Question: which of the 13 crystals that contain sodium has a Debye temperature of 271.6 K, within 10.0 K? The Debye temperature is calculated with PET-OMAD-S in UPET, one candidate at a time.

Known in advance, the mean atomic mass of every candidate:

```
candidate	mean atomic mass (u)
KNaAg4S3 (Cm)	65.5
NaScZn4N4 (P2/m)	38.5
NaScTeS (R3m)	56.9
NaHF2 (I4/mcm)	15.5
NaSrLiGeS4 (I-4)	39.8
Na3Sb (P6_3/mmc)	47.7
Na2ZrMoO6 (R3)	32.9
NaCaP (P-62m)	31.3
Na3As (P6_3/mmc)	36.0
NaLiNb2O6 (R3)	31.2
Na6CdBr8 (Fm-3m)	59.3
Na2Co4CuAgO8 (P-1)	36.3
NaLiN2O6 (R-3)	15.4
```

In earlier results for crystals that contain sodium, the Debye temperature is mostly lower where the mean atomic mass is higher. This is used to select among the candidates.

First candidate: NaLiN2O6, with a Debye temperature of 414.7 K.

Above the target, so the choice moves to a higher mean atomic mass. NaCaP (31.3 u) gives 420.0 K.

Result for NaCaP: further from the target, against expectation from mean atomic mass. The search continues nonetheless. Since the last result is too high, the next candidate has a higher mean atomic mass: Na3Sb, at 47.7 u, giving 232.0 K.

Estimate (straight line, last two results): mean atomic mass of 44.2 u. Remaining candidate closest to it: NaSrLiGeS4, 39.8 u. Result: 246.8 K.

Since the last result is too low, the next candidate has a lower mean atomic mass: Na3As, at 36.0 u, giving 272.3 K.

This crystal is the one sought, and the search ends.